Runs with HSE06@PBE in GPAW determine at which pressure the minimum direct gap of ZnSnO2 (P4mm) comes to 2.16 eV, within 0.02 eV. The crystal structures were relaxed beforehand with PBE+D3(BJ). Runs can be made at 0, 1, 2 and 4 GPa and at no other settings.

A first run at 4 GPa gives 1.99 eV. With the value of the first run too low at the extreme setting, the search can proceed in one direction only. It continues with 1 GPa, giving 2.28 eV. Fitting a straight line to the last two runs puts the target near 2.2 GPa. At 2 GPa, the nearest available setting, the result is 2.16 eV. The result meets the target of 2.16 eV within tolerance, so the search stops here, after three runs.